For KBr (rock salt), the pressure giving a density of 2.789 g/cm³, to within 0.020 g/cm³, was sought through a series of calculations with PBE+D3 in CP2K. Calculations could be carried out only at 0, 1, 2 and 3 GPa.

The first run, at 0 GPa, gave 2.613 g/cm³.

The result up to this point was too low. Because pressure raises the density, the setting was changed to 2 GPa. This gave 2.937 g/cm³.

A straight line through the last two runs reached the target at about 1.1 GPa. The nearest available setting, 1 GPa, gave 2.789 g/cm³.

This was within the tolerance, and the search ended.

A record of all runs, kept in the order in which they were made, follows.

| pressure (GPa) | density (g/cm³) |
|---|---|
| 0 | 2.613 |
| 2 | 2.937 |
| 1 | 2.789 |